**Band gap across crystals that contain oxygen: search for a target value**

Among 11 crystals that contain oxygen, we look for one whose band gap equals 1.943 eV, within 0.100 eV, calculating one candidate after another with PBEsol+D3 in GPAW 26.7.0. Earlier calculations give the formation energy of each candidate, as listed below.

| candidate | formation energy (eV/atom) |
|---|---|
| Ba3PbO (Pm-3m) | -1.471 |
| TlO (I4/mmm) | -0.718 |
| TeSO6 (R-3) | -0.782 |
| Ca6GeSnO2 (Fm-3m) | -1.704 |
| AlInO3 (R3c) | -2.379 |
| AlO (I4/mmm) | -2.356 |
| Na2SiO3 (Cmc2_1) | -2.407 |
| ZnO (zinc blende) | -1.471 |
| InO (I4/mmm) | -1.400 |
| CaSnO3 (R-3) | -2.413 |
| CuO (P4_2/mmc) | -0.543 |

The search draws on earlier results for crystals that contain oxygen, which show that a higher formation energy mostly comes with a smaller band gap.

For the first candidate, CuO, the calculation yields a band gap of 0.000 eV. Since the value is too low, the next choice is Ca6GeSnO2, with a lower formation energy of -1.704 eV/atom. The calculation returns 0.000 eV. The result lies below the target. We move to a lower formation energy and take Na2SiO3 (-2.407 eV/atom), which yields 3.983 eV. This is too high, so the next candidate has a higher formation energy: AlO, at -2.356 eV/atom. It gives 2.625 eV. The search closes without a result after four runs. To reach 1.943 eV, the crystal needs formation energy between -2.356 eV/atom and -1.704 eV/atom, according to the results so far and the search rule. The untried candidates all fall outside that range. Of the computed crystals, AlO gives the closest value, 2.625 eV.